**Looking through crystals that contain iridium for the right formation energy**

The task is to pick out, from 12 crystals that contain iridium, one with a formation energy of −0.576 eV/atom within 0.040 eV/atom. The candidates are calculated singly with PBEsol in the unnamed plane-wave code.

Each candidate's mean atomic mass is known in advance, and the list is below.

| candidate | structure | mean atomic mass (u) |
|---|---|---|
| CuIr | R-3m | 128 |
| InFe3Co2Ir2 | Pmmm | 98 |
| PtIrWMo | Pmmm | 167 |
| FeIrTeC | Pmn2_1 | 97 |
| Al3NiAgIr | P4mm | 73 |
| PtRhIr2 | I4/mmm | 171 |
| Ti3Al3CoIr2Ru3 | Imm2 | 81 |
| LiCoIrSi | P3m1 | 72 |
| IrRu3 | Imm2 | 124 |
| TaIrO4 | Pmn2_1 | 73 |
| Mn2CuIr | C2/m | 91 |
| TiAl2Ir | I-4m2 | 74 |

Earlier results for crystals that contain iridium show that those with a higher mean atomic mass mostly have a higher formation energy. We use this to guide the choice.

The search opens with PtRhIr2. Its formation energy is 0.043 eV/atom. That is too high, so we moved to a crystal with a lower mean atomic mass: CuIr, at 128 u. It gives 0.113 eV/atom. With CuIr, the value went the wrong way. So the mean atomic mass is only part of the picture, and we continue. To bring the value down to the target, we chose a crystal with a lower mean atomic mass, namely Mn2CuIr at 91 u. The result is 0.070 eV/atom. Too high. Going to a lower mean atomic mass, we tried LiCoIrSi (72 u) and got −0.556 eV/atom. This crystal meets the target of −0.576 eV/atom, which completes the search.